The question is at which pressure the lattice parameter b of TaNbV2Si4 (Pmmm) equals 4.26 Å, to within 0.01 Å. It is answered by PET-OMAD-S calculations carried out in UPET. Runs are available only at the following settings: 0, 4, 8 and 16 GPa.

First run: setting 0 GPa, result 4.46 Å. The current result is too high. It is known that pressure usually shortens the lattice parameters. Accordingly, 8 GPa is chosen next. Result: 4.35 Å. Assuming a linear dependence between the last two runs gives 14.5 GPa. The closest setting available, 16 GPa, yields 4.26 Å. This value lies within the tolerance around the target of 4.26 Å, so the search stops here.